Sheets that contain arsenic: search by ionisation energy

This search goes through 9 sheets that contain arsenic until one reaches an ionisation energy of 5.844 eV within 0.050 eV. Calculations use LDA in GPAW, one candidate at a time. Structures come from an earlier relaxation with PBE+D3(BJ). The table lists the band gap of each candidate, taken from earlier calculations.

| candidate | form | band gap (eV) |
|---|---|---|
| Si3As2O9 | 2 layers | 5.0 |
| SbAsTe2Se | single layer | 0.7 |
| SbAsTe2S | single layer | 0.8 |
| GeAsSe | single layer | 1.8 |
| AsPS3 | 4 layers | 1.6 |
| As2Se3 | 3 layers | 0.9 |
| BiAsN2F2 | 2 layers | 2.2 |
| As2O3 | 2 layers | 3.5 |
| Bi2SbAsTe5Se | single layer | 0.5 |

Earlier results for sheets that contain arsenic show that those with a larger band gap mostly have a higher ionisation energy. This guides the choice of the next candidate.

1. We start with Bi2SbAsTe5Se. Its ionisation energy comes out as 5.253 eV.
2. Too low. The next candidate, BiAsN2F2, has a larger band gap of 2.2 eV and gives 6.350 eV.
3. A linear estimate from the last two results points to a band gap near 1.4 eV. The closest remaining candidate is AsPS3, at 1.6 eV, with a result of 5.526 eV.
4. From a linear estimate, the target lies at a band gap of about 1.8 eV. Among the candidates left, GeAsSe is closest with 1.8 eV, giving 5.858 eV.

The search therefore ends here, with this crystal as the one sought.